### Screening crystals of space group Fm-3m for a target maximum atomic spin moment

The target was a maximum atomic spin moment of 3.79 μB, within 0.09 μB, and the candidates were 11 crystals of space group Fm-3m. I calculated them one at a time with PBEsol in FLEUR. The geometries came from an earlier relaxation with PBE.

For each candidate, the density of states near the Fermi level from earlier calculations is shown in the table.

```json
[
  {"candidate": "Fe3Sn", "DOS within 0.2 eV of the Fermi level (states/eV per atom)": 0.887},
  {"candidate": "Ni3Pt", "DOS within 0.2 eV of the Fermi level (states/eV per atom)": 1.809},
  {"candidate": "Ba2FeMoO6", "DOS within 0.2 eV of the Fermi level (states/eV per atom)": 0.202},
  {"candidate": "Ba2TiRuO6", "DOS within 0.2 eV of the Fermi level (states/eV per atom)": 0.265},
  {"candidate": "Sr2MnCoO6", "DOS within 0.2 eV of the Fermi level (states/eV per atom)": 0.723},
  {"candidate": "K3ErI6", "DOS within 0.2 eV of the Fermi level (states/eV per atom)": 0.940},
  {"candidate": "Ba2RuSnO6", "DOS within 0.2 eV of the Fermi level (states/eV per atom)": 0.475},
  {"candidate": "Y2MnFeO6", "DOS within 0.2 eV of the Fermi level (states/eV per atom)": 0.269},
  {"candidate": "La2MnFeO6", "DOS within 0.2 eV of the Fermi level (states/eV per atom)": 0.249},
  {"candidate": "GaFe3", "DOS within 0.2 eV of the Fermi level (states/eV per atom)": 0.936},
  {"candidate": "AlFe3", "DOS within 0.2 eV of the Fermi level (states/eV per atom)": 0.889}
]
```

In earlier results for crystals of space group Fm-3m, the maximum atomic spin moment was mostly smaller when the density of states near the Fermi level was higher, which I used to pick the next candidate.

My first pick was Fe3Sn, with a result of 2.62 μB. Since the value was too low, I went for Y2MnFeO6, with a lower density of states near the Fermi level of 0.269 states/eV per atom. It came out at 3.35 μB. The result was below the target, so the next candidate needed a lower density of states near the Fermi level. I chose Ba2FeMoO6 (0.202 states/eV per atom), which gave 3.73 μB. Since that was close enough to 3.79 μB, this crystal was the one sought.